Searching crystals that contain hafnium for a target effective hole mass

We search 15 crystals that contain hafnium for an effective hole mass of 1.372 mₑ, within 0.090 mₑ, calculating one candidate at a time with GLLB-SC in GPAW. Each crystal structure had been relaxed with PBE beforehand. Known from earlier work, the band gap of each candidate is shown below.

| candidate | structure | band gap (eV) |
|---|---|---|
| ZrHfSe4 | P-4m2 | 1.0 |
| MgHfAs2 | I-42d | 2.3 |
| Zr2HfO6 | P-3m1 | 6.3 |
| HfGeSn2O8 | Imm2 | 3.5 |
| Hf3N4 | Fd-3m | 2.5 |
| Hf2SnN4 | Imma | 3.0 |
| HfSi5C6 | P3m1 | 1.9 |
| Hf3SnC4 | P-43m | 1.6 |
| HfTi2GeO8 | Imm2 | 3.5 |
| HfSiGe2N4O2 | P1 | 4.9 |
| ZrHfTi2S8 | P2 | 1.3 |
| NaScHf2O6 | I-42m | 6.0 |
| HfPtGe | half-Heusler | 1.4 |
| HfSiGeN4 | Pm | 3.6 |
| HfSi5N8 | Pm | 5.0 |

Among crystals that contain hafnium, a larger band gap has mostly gone with a larger effective hole mass in earlier results, and the search uses this.

The first candidate is NaScHf2O6, with an effective hole mass of 1.532 mₑ. The last value is too high. A smaller band gap points to HfSi5N8, at 5.0 eV, which gives 1.373 mₑ. Its value matches the target of 1.372 mₑ within the tolerance, so this is the crystal the search looked for.